The pressure at which the density of K2ReCl2F4 (P4/mmm) reaches 4.305 g/cm³, within 0.050 g/cm³, was determined from PBE calculations performed with VASP. Runs can be performed only at the settings 0, 1.5, 3, 4.5 and 6 GPa, and no intermediate values are accessible.

A value of 3.393 g/cm³ resulted from the initial run at 0 GPa. The value obtained so far was too low. Since pressure raises the density, the search moved to 3 GPa, which gave 3.962 g/cm³.

From a straight line through the two most recent points, the target is expected at about 4.8 GPa. The run at 4.5 GPa, the nearest available setting, yielded 4.150 g/cm³. Linear estimation from the last two runs gives approximately 5.7 GPa. The calculation was therefore performed at 6 GPa, the nearest setting available, and gave 4.319 g/cm³. This result agrees with the target within the tolerance, so that no further runs were required.